# Finding the biaxial strain in the (100) plane for a set volume per atom in Si3Ge (P-4m2)

The search varies the biaxial strain in the (100) plane until the volume per atom of Si3Ge (P-4m2) matches 19.858 Å³ within 0.090 Å³, using PBEsol in VASP 6.6.1. Runs are possible at -3, -1.5, 0, +1.5 and +3 % only.

Starting at 0 %, the calculation gives 20.753 Å³. The value so far is too high. Since stretching a crystal usually gives it more volume, the search moves to −1.5 %, which gives 20.303 Å³. The last two runs, joined by a straight line, point to about −3.0 %. The search takes −3 %, the nearest available, and obtains 19.910 Å³. The value falls within the tolerance of the target, which ends the search.